The aim is to find, among 12 single layers that contain chlorine, one with an ionisation energy of 8.1 eV to within 0.1 eV. Candidates are calculated one after another using HSE06 in VASP. For the relaxation of the structures, which was done first, PBE was used.

Each candidate's band gap, from earlier calculations, appears in the table below.

<table>
<tr><th>candidate</th><th>band gap (eV)</th></tr>
<tr><td>Cu2Te4BrCl</td><td>1.8</td></tr>
<tr><td>LiGaCl4</td><td>4.8</td></tr>
<tr><td>InCl</td><td>3.5</td></tr>
<tr><td>FeCl3</td><td>2.9</td></tr>
<tr><td>AgPb4ClO4</td><td>3.8</td></tr>
<tr><td>MgZnCd2Cl8</td><td>5.6</td></tr>
<tr><td>LiInCl4</td><td>4.9</td></tr>
<tr><td>CuCl</td><td>3.3</td></tr>
<tr><td>LiAlCl4</td><td>6.0</td></tr>
<tr><td>In2ICl</td><td>2.6</td></tr>
<tr><td>PbCl2</td><td>4.1</td></tr>
<tr><td>Pb3Br4Cl2</td><td>3.8</td></tr>
</table>

Guided by earlier results for single layers that contain chlorine, in which a larger band gap mostly came with a higher ionisation energy, the search picks its candidates accordingly.

The search starts with LiAlCl4, whose ionisation energy is found to be 8.6 eV. This is too high, so a crystal with a smaller band gap comes next: MgZnCd2Cl8, whose band gap is 5.6 eV. It gives 8.9 eV. Contrary to the rule of thumb, MgZnCd2Cl8 gives a value further from the target, which shows that the band gap is not the only factor. Further candidates are calculated. Because the last result is too high, LiInCl4 is chosen next for its smaller band gap, 4.9 eV. It yields 9.1 eV. Against expectation from the band gap, the value for LiInCl4 lies further from the target. Other factors evidently play a part, and the search continues. A smaller band gap is needed after this high result, and PbCl2, at 4.1 eV, is calculated next, giving 8.1 eV. This crystal is therefore the one sought, and the search ends.